Target volume per atom 24.4 Å³, tolerance 0.6 Å³, among 13 crystals of 5 elements. Calculations one candidate at a time, PBEsol in GPAW. Candidates with their known mean atomic mass:

<table>
<tr><th>candidate</th><th>structure</th><th>mean atomic mass (u)</th></tr>
<tr><td>Ti2NbVCr2N6</td><td>P-3m1</td><td>35.63</td></tr>
<tr><td>Y4Mg2Ni2CuAg</td><td>Amm2</td><td>69.30</td></tr>
<tr><td>Ga2CuAgTe2Se2</td><td>C2</td><td>90.50</td></tr>
<tr><td>Li4Al2Ga4GeSn</td><td>Cm</td><td>46.00</td></tr>
<tr><td>BaSr2PbHF7</td><td>Pm</td><td>54.48</td></tr>
<tr><td>NaSc2AgTe3Se</td><td>P4/mmm</td><td>85.32</td></tr>
<tr><td>Ca2Si2AsP2Cl3</td><td>Cm</td><td>37.95</td></tr>
<tr><td>Ti4Ta2WMoSi8</td><td>Amm2</td><td>66.11</td></tr>
<tr><td>ZrHfTa2NbC5</td><td>Imm2</td><td>78.46</td></tr>
<tr><td>Zr2HfTiPb4O12</td><td>Amm2</td><td>71.48</td></tr>
<tr><td>KNaMn2Fe2As4</td><td>Cmm2</td><td>58.33</td></tr>
<tr><td>BaCaZrTiO6</td><td>F-43m</td><td>41.25</td></tr>
<tr><td>Cs2SnPbBr3Cl3</td><td>Cmmm</td><td>93.78</td></tr>
</table>

Earlier results for crystals of 5 elements show that a higher mean atomic mass mostly goes with a larger volume per atom. This guides the choice of the next candidate. For KNaMn2Fe2As4, calculated first, the result is 18.3 Å³. A higher mean atomic mass should raise the result. Candidate Zr2HfTiPb4O12 (71.48 u) gives 13.8 Å³. Zr2HfTiPb4O12 does not follow the rule of thumb: its result is further from the target. Other factors besides the mean atomic mass play a part. Being below the target, this result points to a crystal with a higher mean atomic mass. Cs2SnPbBr3Cl3, whose mean atomic mass is 93.78 u, gives 36.9 Å³. Linear estimate from the last two results: mean atomic mass about 81.71 u. Closest remaining candidate ZrHfTa2NbC5 (78.46 u) gives 11.5 Å³. A linear estimate through the last two points gives a mean atomic mass of about 86.24 u. Candidate NaSc2AgTe3Se (85.32 u) is nearest and gives 24.3 Å³. This crystal meets the target within tolerance, found after five runs. End of search.